The objective is to find, among 13 crystals that contain indium, a crystal whose minimum direct gap is 1.74 eV within 0.08 eV. Each candidate is calculated separately with PBEsol in VASP 6.6.1. Each candidate is listed below together with its known mean atomic mass.

```
candidate     structure  mean atomic mass (u)
Zn2Al3InO8         R-3m                    32
CsInCl2            Cmcm                    80
AlInBN3            P2_1                    32
Al3InN4            Pmm2                    31
MgZrInIr          F-43m                   106
NbInO4             Cmmm                    45
ScAlGaInAs4          Pm                    70
Ga5InAs6             R3                    76
AlGaIn3As3P2         Cm                    73
In2SbCl          Pmn2_1                    97
AlIn2N3          P6_3mc                    50
Al3Ga2In3N8        P3m1                    42
Sc2AlInN4         P-4m2                    36
```

Earlier results for crystals that contain indium show that those with a higher mean atomic mass mostly have a smaller minimum direct gap. This guides the choice of the next candidate.

Starting with ScAlGaInAs4, the calculation yields a minimum direct gap of 0.58 eV.

Since the result falls short of the target, the next candidate should have a lower mean atomic mass. This is Sc2AlInN4 (36 u), which gives 1.77 eV.

This crystal matches the target of 1.74 eV within the tolerance. The search ends after two runs.